The task was to determine the share of Br replaced by Cl that brings the formation energy of BeBr2 (Ibam) to -1.607 eV/atom within 0.020 eV/atom. I used r2SCAN+D3(BJ) in GPAW for this. The calculations can only be carried out at 0, 25, 50, 75 and 100 %, so the answer is limited to these settings.

The first run, at 100 %, gave -1.650 eV/atom. 50 % was tried next, because the first run, made at the end of the range of settings, gave a value that was too low and left candidates on one side only. It gave -1.484 eV/atom. As the runs at 50 % and 100 % lie on either side of the target, the next run was at 75 %, between them, giving -1.566 eV/atom. The search ends without a suitable setting. Between the neighbouring settings 75 % and 100 %, the results enclose -1.607 eV/atom, yet both fall outside the tolerance. The nearest is 75 %, at -1.566 eV/atom, and linear interpolation places the target at roughly 87 %.